Calculations with PBE in VASP serve to find the share of O replaced by S at which the mean nearest-neighbour distance of SrO (rock salt) equals 2.98 Å within 0.02 Å. Runs could be performed at 0, 25, 50, 75 and 100 % and at no other settings.

The first run, at 75 %, gives 2.95 Å. This is too low, and a single run does not show which way to go, so a second run is made at 25 %. It gives 2.74 Å. Since the last step went the wrong way, the search turns to 100 %, which gives 3.03 Å. The search ends without a match. The settings 75 % and 100 % are neighbours whose results bracket the target of 2.98 Å, though both miss the tolerance. The closest result is that of 75 %, at 2.95 Å, and a linear estimate puts the target at about 84 %.